For Si3Ge (P-4m2), the share of Si replaced by C is varied until the shear modulus reaches 193.9 GPa within 9.0 GPa. All runs use PBEsol in VASP. The set of permitted settings is limited to 0, 33.3, 50, 83.3 and 100 %.

The first run, at 50 %, gives 117.2 GPa. With one result too low and no direction known, the next run goes to 33.3 %. It gives 90.3 GPa.

From the last two runs, a linear estimate places the target at about 98 %. At 100 %, the nearest setting available, the result is 234.7 GPa. The last two runs define a straight line that meets the target at about 81 %. The nearest possible setting, 83.3 %, yields 195.7 GPa. The result matches the target 193.9 GPa within the tolerance, so no further runs are needed.